### Picking a crystal by mean nearest-neighbour distance among crystals of space group P3m1

Here's a search through 12 crystals of space group P3m1 for a mean nearest-neighbour distance of 2.8661 Å (tolerance 0.0300 Å). Each mean nearest-neighbour distance is a PET-OMat-S calculation in UPET, done one candidate at a time. The mean atomic mass is already known for every candidate:

| candidate | mean atomic mass (u) |
|---|---|
| HfTiTaN3 | 74.89 |
| B4AsN3 | 20.02 |
| AlBAs2 | 46.91 |
| MgHg5Te3Se3 | 137.25 |
| InNi3AgBi | 101.29 |
| Cd6Te3Se2S | 103.94 |
| Hf2GeSn | 137.08 |
| Cd2Hg2TeS3 | 106.22 |
| CrFeCN | 33.46 |
| Si11Sn | 35.64 |
| Co3RhRu2 | 80.31 |
| ZrCdSbN | 84.85 |

What helps here is that, in earlier results for crystals of space group P3m1, a higher mean atomic mass has mostly come with a larger mean nearest-neighbour distance. So the mean atomic mass can guide which one to check.

InNi3AgBi comes first, at 2.6452 Å.

Too low. Moving to a higher mean atomic mass, the next candidate is Hf2GeSn (137.08 u), which gives 2.8587 Å.

This crystal fits 2.8661 Å, which means the search is over after two runs.